For ZrB2 (P6/mmm), the biaxial strain in the (11-20) plane giving a density of 6.367 g/cm³ (within 0.010 g/cm³) is determined by a series of PBEsol runs in the unnamed plane-wave code. No settings other than -2.4, -1.6, -0.8 and 0 % were considered in the runs.

Starting at -2.4 %, a value of 6.455 g/cm³ is obtained.
The result is too high, and stretching a crystal usually lowers its density. The next setting is therefore -1.6 %, for which 6.368 g/cm³ is obtained.
The target of 6.367 g/cm³ is met within the tolerance, and the search is stopped.